Searching among crystals that contain aluminium for a chosen minimum direct gap

Among 11 crystals that contain aluminium, the aim is one with a minimum direct gap of 1.82 eV, give or take 0.09 eV. The minimum direct gap is calculated with PBEsol in VASP 6.6.1 for one candidate after another. Each candidate's formation energy has been calculated before, and the values are listed below.

| candidate | structure | formation energy (eV/atom) |
|---|---|---|
| Al2SbAs | F-43m | −0.23 |
| Al2In2SbP3 | Cmm2 | −0.26 |
| Al2AgAsSe2 | I-4m2 | −0.50 |
| LaTiAlPbO6 | F-43m | −2.91 |
| MgAl2Se2S2 | C2 | −1.07 |
| AlGa4BN6 | Cm | −0.74 |
| AlIn3As2P2 | C2 | −0.27 |
| Zn4AlGaO7 | P6_3/mmc | −1.87 |
| Al2SbAs | Pmn2_1 | −0.25 |
| Al2SnO5 | Pnma | −2.48 |
| Al3Ga4P7 | R3m | −0.48 |

A useful pattern holds for crystals that contain aluminium in earlier results: a higher formation energy mostly comes with a smaller minimum direct gap.

To begin, AlIn3As2P2 is calculated. Its minimum direct gap is 0.65 eV.

Since the value is below the target, MgAl2Se2S2 follows, its formation energy of −1.07 eV/atom being lower. It returns 2.90 eV.

The last two points suggest, along a straight line, a formation energy near −0.69 eV/atom. Among those left, AlGa4BN6 is closest at −0.74 eV/atom, and its result is 2.49 eV.

Above the target, then. Next in line is Al3Ga4P7, chosen for its higher formation energy of −0.48 eV/atom, and it gives 1.77 eV.

That matches the target of 1.82 eV, so this crystal is the one sought.